Here is our question. Which of 11 crystals that contain selenium has an effective hole mass of 0.34 mₑ, within 0.03 mₑ? We calculate the effective hole mass for one candidate at a time, using PBE in the unnamed code.

We already know the minimum direct gap for every candidate from earlier calculations. Here they are.

| candidate | minimum direct gap (eV) |
|---|---|
| HgSnPb4Se6 (P-3m1) | 0.319 |
| AlCuSe2 (I-42d) | 0.842 |
| Pb6TeSe4S (P-6m2) | 0.890 |
| Zn5HgSe2S4 (Cm) | 0.810 |
| BeCd2Se2S (I-4m2) | 1.182 |
| Zn3CdHgSe5 (Imm2) | 0.384 |
| Zn4Be4SeS7 (P3m1) | 1.980 |
| K2ZnSiSe4 (I-4) | 2.210 |
| Zn3PbTe2SeS (Cm) | 1.189 |
| Sn3Se2O4 (C2) | 0.889 |
| ZnHg2Se3 (C2) | 1.045 |

The minimum direct gap is a good guide here. For crystals that contain selenium, earlier results show that a larger minimum direct gap mostly means a larger effective hole mass. We choose candidates with this in mind.

The first candidate is K2ZnSiSe4. Its effective hole mass comes out as 0.75 mₑ. The result is above what we want. We turn to Zn4Be4SeS7, which has a smaller minimum direct gap of 1.980 eV. Its calculation gives 0.43 mₑ. The target is lower than this. We move to a crystal with a smaller minimum direct gap. That is Zn3PbTe2SeS, at 1.189 eV. The result is 0.78 mₑ. The result for Zn3PbTe2SeS moved away from the target. This goes against the rule of thumb. So the minimum direct gap is not all that counts. We continue the search. Since the value is too high, the search turns to a smaller minimum direct gap, choosing Zn5HgSe2S4 (0.810 eV). It gives 0.35 mₑ. This crystal fits. The search is over.